## Finding the biaxial strain in its plane that sets the band gap of BiSb3Te6 (single layer)

For BiSb3Te6 (single layer), the biaxial strain in its plane is changed until the band gap is 0.68 eV, within 0.02 eV. All runs are done with RPBE+D3 in GPAW. All structures come from an earlier relaxation with PBE. Only the values 0, +1, +2 and +3 % can be sampled in the calculations.

The first run, at 0 %, gives 0.81 eV. Run one used the outermost setting, and the value came out too high. The remaining settings are all on one side. The search moved to +2 %. This run gave 0.62 eV.

The last two runs, joined by a straight line, point to about +1.4 %. At +1 %, the nearest available setting, the result is 0.71 eV. No setting meets the target. The settings +1 % and +2 % are neighbours, and the target of 0.68 eV lies between their results. Neither result is within the tolerance. The closest is +1 %, with 0.71 eV. A straight line between the two results reaches the target at about +1.3 %.